SevenNet-l3i5 calculations in SevenNet 0.13.0 are used to identify, among 13 crystals that contain palladium, a crystal whose density equals 6.877 g/cm³ within 0.200 g/cm³. One candidate is calculated at a time.

Known values of the mean atomic mass are given for all candidates in the following table.

| candidate | mean atomic mass (u) |
|---|---|
| PdRuSi2 (Pmc2_1) | 66 |
| Al4CoNiPd2 (I4mm) | 55 |
| MnPd9Pt2 (P-3m1) | 117 |
| PdTeSe (P3m1) | 104 |
| Ni3Pd3Sn2 (Pmm2) | 92 |
| CoPdGe2 (P2_1) | 78 |
| NiPd (R-3m) | 83 |
| NiAg4PdSn2 (Pm) | 104 |
| NiPdIr2Si4 (Pm) | 83 |
| NiAu2PdSn4 (P-3m1) | 129 |
| FePd2Pt (Pmmm) | 116 |
| Mn2Pd (CdI2 type) | 72 |
| NiPd2Si6 (Immm) | 49 |

The choice of candidates is guided by earlier results for crystals that contain palladium, in which those with a higher mean atomic mass mostly show a higher density. For Mn2Pd, chosen as the starting candidate, the density is found to be 10.050 g/cm³. A lower mean atomic mass is sought next because the value is too high, and Al4CoNiPd2, with a mean atomic mass of 55 u, gives 6.859 g/cm³. With this value, the target of 6.877 g/cm³ is reached, and this crystal was taken as the answer after two runs.